Out of 9 crystals that contain sulfur, we want the one with a minimum direct gap of 1.0 eV within 0.1 eV. The minimum direct gap comes from optB88-vdW calculations in VASP 6.6.1, done candidate by candidate. The following table collects the formation energy of the candidates from earlier calculations.

```
candidate,structure,formation energy (eV/atom)
ZnBeS2,Pmc2_1,-1.106
AlAgSeS,I2_12_12_1,-0.793
BeAg2SnS4,I-4,-0.580
GeBi3SbS7,P3m1,-0.465
Pb2SeS,P4/mmm,-0.646
CdS,wurtzite,-0.742
AlSiS,R-3m,-0.745
ZrS2,CdI2 type,-1.782
CdPb2SeS2,P-3m1,-0.638
```

Earlier results tell us that for crystals that contain sulfur, the minimum direct gap is mostly smaller when the formation energy is higher. That guides the choice here.

We begin with CdPb2SeS2 and obtain 0.8 eV. Too low. The next candidate is AlSiS, with a lower formation energy of -0.745 eV/atom, and it gives 1.4 eV. The linear estimate says a formation energy of about -0.674 eV/atom. We pick Pb2SeS, whose formation energy of -0.646 eV/atom is the closest available, and obtain 0.4 eV. Drawing a straight line through the last two points, we expect the target near a formation energy of -0.705 eV/atom. So we take CdS (-0.742 eV/atom) and get 1.0 eV. That is close enough to 1.0 eV, and this crystal is the one we were after.